## Matching a wanted density for Ta2NbRu4W (P4mm) by adjusting the pressure

The task is to find the pressure that puts the density of Ta2NbRu4W (P4mm) at 14.33 g/cm³, with a tolerance of 0.02 g/cm³. We calculate with PBEsol, using GPAW 26.7.0. The available settings are 0, 2, 4 and 8 GPa. There are no runs at any other setting.

The first calculation, at 2 GPa, yields 14.23 g/cm³. We know that pressure raises the density. With the current value too low, that points to 4 GPa, and the run there gives 14.33 g/cm³. That meets the target of 14.33 g/cm³ within the tolerance, which ends the search.